# A target longitudinal speed of sound among crystals of space group Cmm2

Among 11 crystals of space group Cmm2, we look for one with a longitudinal speed of sound of 8.94 km/s, to within 0.20 km/s. Each candidate is calculated in turn with PBEsol, using GPAW 26.7.0.

We already know the mean atomic mass of all candidates, as follows.

| candidate | mean atomic mass (u) |
|---|---|
| Ba2TeS5 | 70 |
| Zr2GeSnO8 | 42 |
| Li3NbTe2S2 | 54 |
| Al3GaSb2As2 | 68 |
| TaCu3As2I2 | 97 |
| Zn3PbSe2S2 | 78 |
| Zn3SnSe2S2 | 67 |
| Ti2GeSnO8 | 35 |
| ZnIn2Se2S2 | 74 |
| Hf2GeSnO8 | 56 |
| Si2GeSnO8 | 31 |

For crystals of space group Cmm2, earlier results suggest that where the mean atomic mass is higher, the longitudinal speed of sound is mostly lower. That points us toward the next candidate.

We start with Zn3SnSe2S2, which gives 3.90 km/s.

We are below the target, so we move to a lower mean atomic mass and take Si2GeSnO8 (31 u). The result is 8.89 km/s.

This crystal satisfies the requirement, and we can stop after two runs.